## Searching crystals of two elements for a target band gap

Which of 13 crystals of two elements has a band gap of 6.835 eV, within 0.200 eV? We calculate the band gap for one candidate at a time, with G0W0@PBEsol in VASP. Before these calculations we relax all structures with PBEsol. The mean atomic mass of every candidate is already known. The table lists it.

| candidate | mean atomic mass (u) |
|---|---|
| BaSe (rock salt) | 108.15 |
| ZnO (P4_2/mnm) | 40.69 |
| SiSe2 (P3_121) | 62.01 |
| Ge3C5 (P-43m) | 34.74 |
| TaMo (CsCl type) | 138.45 |
| Al4C3 (R-3m) | 20.57 |
| RuAs2 (Pnnm) | 83.64 |
| TiO2 (P2_1/c) | 26.62 |
| GaN (rock salt) | 41.87 |
| KBr (P6_3/mmc) | 59.50 |
| Al2O3 (R3m) | 20.39 |
| SiO2 (I4_1/amd) | 20.03 |
| CdSe (zinc blende) | 95.69 |

We draw on earlier results for crystals of two elements. In these, a higher mean atomic mass mostly means a smaller band gap. That steers the choice.

The first candidate is CdSe. Its band gap comes out as 1.231 eV.

Below the target. Next comes SiO2, with a lower mean atomic mass of 20.03 u. It gives 9.009 eV.

The last two results give a linear estimate: a mean atomic mass of about 41.18 u. We take ZnO, at 40.69 u, as the nearest remaining candidate. It gives 1.928 eV.

The linear estimate gives a mean atomic mass of about 26.37 u. Of the crystals left, TiO2 lies nearest, at 26.62 u. We get 3.674 eV.

The result lies below the target. The next candidate needs a lower mean atomic mass. We take Al2O3 (20.39 u) and get 6.663 eV.

This is the crystal we are looking for, so the search ends.